The goal is a change in volume per atom of −1.9 %, within 0.1 %. The candidates are 13 oxygen-doped crystals. We calculate them one after the other with PBEsol, using Quantum ESPRESSO.

Earlier calculations give the distance to the site's neighbours of each candidate. The table lists them.

```
candidate	crystal structure	defect	mean distance to neighbours (Å)
Al4As3P	R3m	O-doped, cell of 32 atoms	2.28
Y2Sc3N5	Immm	O-doped, cell of 30 atoms	2.34
YN	rock salt	O-doped, cell of 32 atoms	2.46
RbBr	rock salt	O-doped, cell of 32 atoms	3.16
TaNb5N6	Pmm2	O-doped, cell of 24 atoms	2.24
TiWCS	P-6m2	O-doped, cell of 32 atoms	2.54
Li4RhH4	I4/m	O-doped, cell of 36 atoms	1.82
Ti2AlN	P6_3/mmc	O-doped, cell of 32 atoms	2.09
ZrHfTiN3	P3m1	O-doped, cell of 24 atoms	2.27
NbN	WC type	O-doped, cell of 36 atoms	2.24
ScInN2	R-3m	O-doped, cell of 28 atoms	2.33
Li5NCl2	R-3m	O-doped, cell of 32 atoms	2.10
PbF2	fluorite	O-doped, cell of 24 atoms	2.46
```

For oxygen-doped crystals, earlier results show that a larger distance to the site's neighbours mostly goes with a smaller change in volume per atom. We use this to pick the next candidate.

Candidate 1 is O-doped YN. We get a change in volume per atom of −0.5 %. The result is too high. Next comes a crystal with a larger distance to the site's neighbours. We take O-doped RbBr (3.16 Å) and get −2.3 %. The result is too low, so we go to a smaller distance to the site's neighbours. The next candidate is O-doped TiWCS (distance to the site's neighbours 2.54 Å). We get −1.8 %. This matches the target of −1.9 %. The search ends here.